## Identifying a crystal with a target work function among films with (111) faces

We sought, among 10 films with (111) faces, a crystal with a work function of 4.4 eV to within 0.1 eV. Candidates were calculated one after another with r2SCAN using the unnamed plane-wave code. The mean nearest-neighbour distance of each candidate, known from earlier calculations, is listed in the following table.

| candidate | crystal structure | film | mean nearest-neighbour distance (Å) |
|---|---|---|---|
| Mg2Sc6O(111) | Fm-3m | 5.2 Å | 2.4130 |
| LiAl3(111) | Cu3Au type | 16.3 Å | 2.7895 |
| ThPb3(111) | – | 11 Å, Pb at the surface | 3.2831 |
| HfRh3(111) | Cu3Au type | 9.0 Å | 2.6835 |
| TiGa3(111) | Cu3Au type | 11.4 Å | 2.7029 |
| GdPt3(111) | – | 9 Å, Gd at the surface | 2.8499 |
| Pd(111) | fcc | 20.5 Å | 2.7613 |
| Ti3Au(111) | Cu3Au type | 13.9 Å | 2.8434 |
| TaCo3(111) | Cu3Au type | 10.4 Å | 2.4949 |
| La3In(111) | Cu3Au type | 5.9 Å | 3.3254 |

The choice of candidates was guided by earlier results for films with (111) faces, in which a larger mean nearest-neighbour distance mostly goes with a smaller work function.

The search started with La3In(111), whose work function comes out as 3.1 eV.

To raise the result, we selected a crystal with a smaller mean nearest-neighbour distance: TiGa3(111), at 2.7029 Å. Its calculation yields 4.3 eV.

The result lies within the tolerance, and this crystal is therefore the one sought.